### Which of the crystals that contain cobalt comes closest to the target maximum atomic orbital moment

The question for this part of the work was which of 12 crystals that contain cobalt reaches a maximum atomic orbital moment of 0.025 μB, within 0.002 μB. We answered it with r2SCAN+SOC calculations in VASP, one candidate after another. We took the crystal structures as relaxed earlier with PBEsol.

Earlier calculations have already given the maximum atomic spin moment for every candidate, and these values are collected in the following table.

| candidate | structure | max. spin moment of an atom (μB) |
|---|---|---|
| FeCo2Ni | P2/m | 2.85 |
| Fe3Co2 | I4/mmm | 2.96 |
| CoNi | P4/mmm | 1.93 |
| GaFe3Co4 | P4/mmm | 3.01 |
| CoCu5 | C2/m | 1.84 |
| GaCo4Ni3 | P4/mmm | 1.84 |
| CoNi | CsCl type | 1.93 |
| CoPd5 | C2/m | 2.31 |
| MnCo | CsCl type | 3.03 |
| CoNi5 | C2/m | 1.93 |
| CoNi | R-3m | 1.86 |
| CdCoO2 | P4/mmm | 2.68 |

Within crystals that contain cobalt, earlier results show the maximum atomic spin moment and the maximum atomic orbital moment moving in opposite directions for the most part, with a larger maximum atomic spin moment mostly meaning a smaller maximum atomic orbital moment, and this informed the order of the search.

1. A first calculation, for Fe3Co2, yielded a maximum atomic orbital moment of 0.059 μB.
2. The result was too high. We therefore chose a candidate with a larger maximum atomic spin moment, MnCo with 3.03 μB, and obtained 0.024 μB.

With this result the sought crystal had been found, and no further candidates were examined.